Density among crystals that contain aluminium

This entry searches 11 crystals that contain aluminium for a density of 5.15 g/cm³, allowing a deviation of 0.10 g/cm³. Each candidate is calculated separately with PBE+D4 in CP2K.

The mean atomic mass is already known for each candidate and is listed below:

| candidate | structure | mean atomic mass (u) |
|---|---|---|
| Al7GaAs8 | Pm | 54 |
| AlGaO3 | R3m | 29 |
| AlN | wurtzite | 20 |
| AlIn2AsN2 | P3m1 | 60 |
| CaAlAgAs2 | Pmmm | 65 |
| Al2SbP | P-4m2 | 52 |
| Al4Cu | I4/mmm | 34 |
| Al2SeS | P-6m2 | 41 |
| AlGa2Tl3TeSe5 | Cm | 109 |
| Al2InSb2As | P3m1 | 81 |
| Al2PN | Pmc2_1 | 25 |

The selection is guided by a trend found earlier for crystals that contain aluminium: those with a higher mean atomic mass tend to have a higher density.

1. Starting with CaAlAgAs2, one obtains a density of 4.07 g/cm³.
2. The value lies below the target. The search therefore turns to Al2InSb2As, whose mean atomic mass of 81 u is higher, and obtains 4.65 g/cm³.
3. This is too low, so a crystal with a higher mean atomic mass is taken next: AlGa2Tl3TeSe5, whose mean atomic mass is 109 u. It gives 6.34 g/cm³.

The search is concluded with a negative result. According to the results so far and the rule applied, the mean atomic mass of the sought crystal ought to lie in the interval from 81 u to 109 u. Every untried candidate lies outside it. The closest value recorded is 4.65 g/cm³, for Al2InSb2As.